### Which biaxial strain in the (001) plane gives Ti5SiN8 (F-43m) the density we want?

Calculations with r2SCAN, run in VASP, are used here to find the biaxial strain in the (001) plane that brings the density of Ti5SiN8 (F-43m) to 4.28 g/cm³ within 0.01 g/cm³. The calculations can only be run at a fixed set of settings: -2, -1, 0, +1 and +2 %.

The first run, at 0 %, gives 4.32 g/cm³.

It is well established that stretching a crystal usually lowers its density. Given that the current value is too high, +1 % is the natural next choice, and it yields 4.28 g/cm³.

Close enough: the search is complete.